What we want is the strain along [100] under uniaxial stress at which FeNi2Pt (Pmma) has a density of 12.19 g/cm³, give or take 0.01 g/cm³. To find it, we run PET-OMat-S calculations in UPET. Here the choice is fixed in advance: a run is possible at -2.4, -1.2, 0, +1.2 and +2.4 % and at no other setting.

Starting with 0 %, the result is 12.31 g/cm³. Here is the reasoning. The value is too high, and stretching a crystal usually lowers its density. Following that, we pick +2.4 % and get 12.19 g/cm³. So we are within the tolerance of the target and can stop here.